To find the biaxial strain in the (0001) plane at which MoSnS4 (P-6m2) has a band gap of 0.296 eV, within 0.005 eV, a series of r2SCAN calculations was run in GPAW 26.7.0. The calculations start from structures that had previously been relaxed with PBE+D3(BJ). Only the settings -2, -1, 0 and +2 % were available for the runs.

At 0 %, the first calculation gives a value of 0.203 eV. This is too low, and a single run does not show which direction to go, so a second run is made at -2 %. It gives 0.309 eV. The target falls between the values obtained at -2 % and 0 %. A run at -1 %, which lies between them, gives 0.284 eV. Both neighbouring settings, -2 % and -1 %, miss the tolerance, although the target of 0.296 eV lies between their results. The search therefore reports -1 % as the closest, with 0.284 eV. Interpolating linearly between the two results gives an estimate of about -1.5 %.

For reference, the runs described so far are listed below in the order of calculation.

```json
[
  {"strain (%)": 0, "band gap (eV)": 0.203},
  {"strain (%)": -2, "band gap (eV)": 0.309},
  {"strain (%)": -1, "band gap (eV)": 0.284}
]
```